PET-OMat-S+D3(BJ) calculations in UPET, done one candidate at a time, are used to find which of 11 crystals of space group P2_1/c that contain oxygen has a mean nearest-neighbour distance within 0.040 Å of 1.622 Å.

Each candidate is listed with its mean atomic mass, which is known beforehand.

\begin{tabular}{lr}
\hline
candidate & mean atomic mass (u) \\
\hline
ZrHfO4 & 55.6 \\
TaNO & 70.3 \\
GaH3O3 & 17.2 \\
Y2Si2O7 & 31.5 \\
MgTi2P2O10 & 22.8 \\
SnSiO4 & 35.1 \\
ZrTiO4 & 33.8 \\
MnC2O6 & 19.4 \\
VTeO4 & 40.4 \\
ScOF & 26.7 \\
NaBH4O4 & 10.2 \\
\hline
\end{tabular}

Among crystals of space group P2_1/c that contain oxygen, a higher mean atomic mass has mostly gone with a larger mean nearest-neighbour distance in earlier results. This guides which candidate to try next. First, Y2Si2O7 is calculated, with a result of 1.749 Å. The result is too high. Going to a lower mean atomic mass leads us to ScOF (mean atomic mass 26.7 u), with a result of 2.090 Å. With ScOF, the result moved the wrong way. The rule of thumb is only a rough guide, and the mean atomic mass is not all that matters. We carry on. Since the result is above the target, the next candidate should have a lower mean atomic mass. We choose NaBH4O4 (10.2 u), which gives 1.170 Å. We next take MnC2O6, whose mean atomic mass of 19.4 u is closest to the linear estimate of 18.3 u from the last two results. It gives 1.361 Å. Because the last result is too low, the next choice is MgTi2P2O10, a crystal with a higher mean atomic mass (22.8 u). It gives 1.631 Å. This crystal meets the target within the tolerance, and no further candidates need to be checked.